Question: which of 8 crystals of space group Pm reaches a maximum atomic spin moment of 0.533 μB, within 0.090 μB? Candidates are taken one by one and calculated with PBEsol in SIESTA. Here are the mean nearest-neighbour distances of all candidates, taken from earlier calculations.

```json
[
  {"candidate": "HfTi2VO8", "mean nearest-neighbour distance (Å)": 1.838},
  {"candidate": "V2NiPt3Si2", "mean nearest-neighbour distance (Å)": 2.392},
  {"candidate": "V3In3As8", "mean nearest-neighbour distance (Å)": 2.465},
  {"candidate": "CoNi3Ag2Sn2", "mean nearest-neighbour distance (Å)": 2.593},
  {"candidate": "MnCo2Pd5", "mean nearest-neighbour distance (Å)": 2.573},
  {"candidate": "Co2Pd5Pt", "mean nearest-neighbour distance (Å)": 2.595},
  {"candidate": "VNi2PtSi4", "mean nearest-neighbour distance (Å)": 2.317},
  {"candidate": "FeCo2Pd5", "mean nearest-neighbour distance (Å)": 2.562}
]
```

Earlier results for crystals of space group Pm show that those with a larger mean nearest-neighbour distance mostly have a larger maximum atomic spin moment. This guides the choice of the next candidate.

First calculated: CoNi3Ag2Sn2, giving 1.271 μB.

The result is too high. We move to a crystal with a smaller mean nearest-neighbour distance, V3In3As8 (2.465 Å), which gives 0.480 μB.

That matches the target 0.533 μB within the tolerance, and the search ends after two runs.